**Locating a crystal with a specified Debye temperature among crystals of space group P3m1**

Among 9 crystals of space group P3m1, we look for one whose Debye temperature lies within 10 K of 448 K. The calculations use UPET 0.3.1 at the PET-OMAD-S level, one candidate at a time. The candidates and their mean nearest-neighbour distance, as found in earlier calculations, are as follows.

```
candidate   mean nearest-neighbour distance (Å)
GeSn2Pb4C                                  2.58
Zn3Cd3TeS5                                 2.40
AlGaIn4As6                                 2.56
Hg2TeS                                     2.61
Si7Sn                                      2.38
TiMoCN                                     2.14
AuPdSnSb                                   2.75
NbVC                                       2.08
HfMoC                                      2.17
```

For crystals of space group P3m1, earlier calculations indicate that a lower Debye temperature mostly accompanies a larger mean nearest-neighbour distance. The candidates are ranked accordingly.

First, GeSn2Pb4C is calculated, giving 109 K.

The result lies below the target. We therefore move to a smaller mean nearest-neighbour distance and try HfMoC (2.17 Å), which gives 359 K.

As the value falls short of the target, a crystal with a smaller mean nearest-neighbour distance is chosen next. This is NbVC, at 2.08 Å, and the result is 453 K.

The search stops at NbVC, which gives 453 K and so meets the target of 448 K after three runs.